Among 8 crystals with the half-Heusler structure that contain silicon, I searched for one whose formation energy equals -0.374 eV/atom to within 0.050 eV/atom, using LDA calculations in VASP 6.6.1, one candidate at a time.

The volume per atom of each candidate is known from earlier calculations and is listed below.

\begin{tabular}{lr}
\hline
candidate & volume per atom (Å³) \\
\hline
VNiSi & 13.0 \\
NiIrSi & 13.6 \\
PtSiC & 13.2 \\
CoSiC & 10.0 \\
NiRuSi & 13.3 \\
TaNiSi & 14.5 \\
NiSiC & 10.2 \\
PdSiC & 12.8 \\
\hline
\end{tabular}

Among crystals with the half-Heusler structure that contain silicon, a larger volume per atom has mostly gone with a lower formation energy in earlier results, and I chose candidates accordingly. Starting with NiSiC, I obtain 0.791 eV/atom. Because this is too high, I picked NiRuSi next, with a larger volume per atom (13.3 Å³). The calculation yields 0.025 eV/atom. To bring the result down, I turned to TaNiSi, which has a larger volume per atom of 14.5 Å³. Its result is -0.394 eV/atom. That is within the tolerance of the target, and I stopped the search at this crystal.